## Screening films with (010) faces for ionisation energy

Among 15 films with (010) faces, one with an ionisation energy of 4.8 eV, to within 0.1 eV, is sought. Each candidate is calculated in turn with PBEsol in Quantum ESPRESSO.

The following values of mean nearest-neighbour distance come from earlier calculations on the candidates.

| candidate | crystal structure | film | mean nearest-neighbour distance (Å) |
|---|---|---|---|
| GaInN2(010) | Pmc2_1 | 5.8 Å | 1.9525 |
| Au2O3(010) | Fdd2 | 9.6 Å | 1.9735 |
| Na2MnCl4(010) | Pbam | 11.7 Å | 2.5447 |
| AlGa2AsP2(010) | Cm | 3.9 Å | 2.3120 |
| TiGeO4(010) | Cmmm | 6.4 Å | 1.8424 |
| Sc3In2N5(010) | Immm | 9.1 Å | 2.2267 |
| Al2In2BAs5(010) | Cm | 7.9 Å | 2.3285 |
| ZrO2(010) | P2_1/c | 5.2 Å | 1.9734 |
| Li2AlGaO4(010) | C2/m | 5.7 Å | 1.8658 |
| AlGaPN(010) | Cm | 3.5 Å | 1.9333 |
| Sn2TeS(010) | Cm | 4.3 Å | 2.6978 |
| Y2Sc2InN5(010) | Immm | 4.7 Å | 2.2037 |
| Ge2SiN4(010) | P2_1/m | 4.5 Å | 1.7331 |
| Pb5SeS4(010) | Immm | 8.9 Å | 2.8753 |
| Ga3InN4(010) | Cm | 8.2 Å | 1.9268 |

Earlier data on films with (010) faces show that the ionisation energy is mostly lower where the mean nearest-neighbour distance is larger. This holds for films with (010) faces and directs the search. TiGeO4(010) comes first and gives an ionisation energy of 7.9 eV. Since the value is above the target, Sn2TeS(010) is chosen for its larger mean nearest-neighbour distance of 2.6978 Å. Its result is 4.8 eV. This crystal satisfies the target, and no further candidates are needed.